The aim is to find the biaxial strain in its plane that brings the film height of ScBiTe2S (single layer) to 6.81 Å, within a tolerance of 0.01 Å. The calculations are carried out with r2SCAN in VASP 6.6.1. Calculations could be carried out only at the following settings: 0, +1, +2 and +3 %.

At +2 %, the result was 6.67 Å.

As the value is too low and the direction is not yet known, a second point was calculated at +1 %. The result was 6.74 Å.

According to a linear estimate based on the last two runs, the target lies at about 0.0 %. The nearest possible setting is 0 %, and it gave 6.81 Å.

The result agrees with the target of 6.81 Å within the tolerance, so no further runs are needed. The search took three runs.